At which biaxial strain in the (100) plane does the strain normal to the plane of YTaO4 (P2/c) come to −0.3 %, within 0.1 %? This is determined here by calculations with PBEsol, carried out in Quantum ESPRESSO 7.5. Only the settings -1, -0.5, +0.5 and +1 % were available for the runs.

At −0.5 %, the first calculation gives a value of 0.3 %. At this point the result is too high. It is known that a crystal that is stretched in a plane usually gets thinner across it. This points the search toward +1 %, where the value is −0.7 %. A linear estimate from the last two results places the target near +0.40 %, so the next run is at +0.5 %, the closest available setting. It yields −0.3 %. This is within the tolerance of the target, so the search ends here.